It is to be determined at which biaxial strain in the (010) plane a strain normal to the plane of 1.4 % ± 0.1 % is obtained for LiAgS (Cmcm). PBE+D3(BJ) calculations are run in VASP 6.6.1 for this. Runs may be carried out at -2, -1, +1 and +2 %, and at no other settings.

The first run is made at -1 %, and 0.7 % is obtained.

Because a crystal that is stretched in a plane usually gets thinner across it, a value that is too low indicates on which side the next setting should lie. The setting -2 % was taken and yielded 1.4 %. The target of 1.4 % is reached within the tolerance. No further settings were tried.